## A worked example: setting the mean nearest-neighbour distance of Si3Ge2SnC2 (Pmm2) through the biaxial strain in the (100) plane

Here the aim is to adjust the biaxial strain in the (100) plane until the mean nearest-neighbour distance of Si3Ge2SnC2 (Pmm2) comes within 0.0020 Å of 2.0627 Å. Each run is a calculation with PBEsol in GPAW 26.7.0. The available settings are limited to -2.4, -1.2, 0, +1.2 and +2.4 %, and the answer must be sought among these.

Our starting point is −1.2 %, which gives 2.0683 Å.

The current value is too high. From physics we expect the following: stretching a crystal usually moves its atoms apart. Following this, we continue with −2.4 % and obtain 2.0618 Å. This is within the tolerance of the target, so the search ends here after two runs.